The task: find, among 15 crystals that contain magnesium, a crystal whose minimum direct gap is 0.878 eV within 0.100 eV. We run LDA in GPAW 26.7.0, one candidate at a time. The crystal structures were relaxed beforehand with r2SCAN, a different method from the one used here. Here is the mean atomic mass of every candidate, which we know beforehand.

| candidate | structure | mean atomic mass (u) |
|---|---|---|
| Mg3ZnTe4 | Cmmm | 81 |
| MgZnCd3Te5 | Cm | 106 |
| Mg2Cd2TeSeS2 | Amm2 | 68 |
| KMg2InS4 | I-42m | 41 |
| BaMg2As2 | P-3m1 | 67 |
| KYMgH6 | P3m1 | 18 |
| MgCd3S4 | I-42m | 61 |
| Mg5PbSe3S3 | Cm | 55 |
| MgGeO3 | Cmcm | 29 |
| MgHgTe2 | I-42d | 120 |
| MgHfO3 | P4mm | 50 |
| Mg2GeSnS6 | R3 | 43 |
| CsMgI3 | P6_3/mmc | 108 |
| MgZn2O3 | P-3m1 | 34 |
| Ca2Mg4Bi3P | P3m1 | 84 |

Earlier results for crystals that contain magnesium show that those with a higher mean atomic mass mostly have a smaller minimum direct gap. We use this to choose the next candidate. The first calculation, for MgGeO3, gives a minimum direct gap of 2.851 eV. Too high, which points to a higher mean atomic mass. MgZnCd3Te5, at 106 u, gives 0.804 eV. So this crystal is the one we were looking for.